Which of the 13 films with (111) faces has a surface energy of 1.22 J/m²? A result within 0.06 J/m² is accepted, and the surface energy is obtained for each candidate separately from r2SCAN calculations in VASP.

Earlier calculations give the mean nearest-neighbour distance of the candidates, which is tabulated below.

| candidate | crystal structure | film | mean nearest-neighbour distance (Å) |
|---|---|---|---|
| Ru2P(111) | antifluorite | 6.3 Å | 2.365 |
| Cs2TeCl6(111) | Fm-3m | 18.1 Å | 2.806 |
| Sr(111) | bcc | 10.8 Å | 4.035 |
| Cd3Ni(111) | Cu3Au type | 7.1 Å | 2.800 |
| CuAu3(111) | Cu3Au type | 9.2 Å | 2.767 |
| Cs2SeBr6(111) | Fm-3m | 6.2 Å | 2.848 |
| Sn(111) | fcc | 8.2 Å | 3.148 |
| Rb2PtI6(111) | Fm-3m | 12.9 Å | 2.959 |
| Mg3P2(111) | Pn-3m | 3.5 Å | 2.417 |
| HgPt3(111) | Cu3Au type | 11.6 Å | 2.811 |
| SrCa3(111) | Cu3Au type | 9.7 Å | 3.964 |
| Pd(111) | fcc | 17.9 Å | 2.760 |
| Cu3Au(111) | Cu3Au type | 8.6 Å | 2.587 |

Among films with (111) faces, a larger mean nearest-neighbour distance has mostly been found to go with a lower surface energy. The choice of candidates is guided accordingly.

A first calculation is made for CuAu3(111), giving 0.95 J/m².

This is too low, so a crystal with a smaller mean nearest-neighbour distance is taken next: Cu3Au(111), whose mean nearest-neighbour distance is 2.587 Å. It gives 1.26 J/m².

This result is within the tolerance of the target, so the search among the crystals is complete.